**Searching crystals that contain gallium for a target minimum direct gap**

The aim is to find which of 15 crystals that contain gallium has a minimum direct gap of 0.871 eV to within 0.100 eV. Candidates are taken one at a time and calculated with AM05 in Quantum ESPRESSO. Structural relaxation was done beforehand with PBE.

Below are the candidates together with their known mean atomic mass.

| candidate | mean atomic mass (u) |
|---|---|
| AlGa4P5 (I-4m2) | 46.07 |
| Al2GaAs2P (Cm) | 50.75 |
| ScGaIn2O6 (R3) | 44.03 |
| Al3Ga2Sb4As (Imm2) | 78.24 |
| Na2GaCoO4 (P-3m1) | 29.83 |
| AlGa3O6 (Cm) | 33.21 |
| GaBPN (R3m) | 31.38 |
| Y2GaInN4 (I-4m2) | 52.30 |
| Al2GaAs3 (P3m1) | 58.08 |
| Al2GaBN4 (Pm) | 23.82 |
| YGa2N3 (P3m1) | 45.06 |
| AlGa2N3 (P3m1) | 34.74 |
| GaAl3N4 (P3m1) | 25.84 |
| AlGa5P6 (P3m1) | 46.79 |
| GaTlTeSe (Fmmm) | 120.17 |

In crystals that contain gallium, as earlier results show, the minimum direct gap mostly decreases as the mean atomic mass becomes higher. This served as our guide in the search. Our first candidate, Al2GaAs2P, gives a minimum direct gap of 1.520 eV. Since the value is too high, the next choice is Al3Ga2Sb4As, with a higher mean atomic mass of 78.24 u. Its result is 0.406 eV. The next candidate is chosen with a straight line through the last two results, which meets the target at a mean atomic mass of about 66.77 u. This is closest to Al2GaAs3 (58.08 u), which gives 0.882 eV. This is the crystal we were looking for, so the search ends here.